Which pressure gives SrTa2Bi2O9 (I4/mmm) the desired mean nearest-neighbour distance

For SrTa2Bi2O9 (I4/mmm), we search for the pressure that gives a mean nearest-neighbour distance of 2.095 Å within 0.001 Å. The runs use r2SCAN in VASP. Calculations are available only at 0, 2, 4 and 6 GPa.

At 6 GPa, the result is 2.090 Å. The current result is too low. It is known that pressure usually brings the atoms closer together. The search therefore moves to 2 GPa, which gives 2.101 Å. Drawing a straight line through the last two results points to about 4.2 GPa. At the nearest setting, 4 GPa, the result is 2.095 Å. The target is reached within the tolerance. In total, three runs were made.